### Which of the crystals of space group P3m1 that contain selenium has the required band gap

This search goes through 12 crystals of space group P3m1 that contain selenium one at a time, calculating the band gap with r2SCAN in VASP, until one reaches 1.546 eV within 0.070 eV. The geometries used here come from an earlier relaxation with PBEsol. The mean atomic mass is already known for each candidate:

| candidate | mean atomic mass (u) |
|---|---|
| ZnCdSeS | 72 |
| MgHgSe2 | 96 |
| ZnCd2SeS2 | 72 |
| Hg3TeSe2 | 148 |
| ZnCdSe2 | 84 |
| MgZnCd2Se4 | 79 |
| CuBiSe2 | 108 |
| Mg2ZnCdSe4 | 68 |
| Mg2Hg4Te3Se3 | 123 |
| GaAgTeSe | 96 |
| Hg2TeSe | 152 |
| Mg3Cd3SeS5 | 54 |

For crystals of space group P3m1 that contain selenium, earlier results show that a higher mean atomic mass mostly goes with a smaller band gap. The choice of candidate follows this. First up is Mg2ZnCdSe4: its band gap comes out at 1.853 eV. Too high. A higher mean atomic mass should help, so MgZnCd2Se4 (79 u) comes next, giving 1.579 eV. This is the crystal sought, so the search ends here.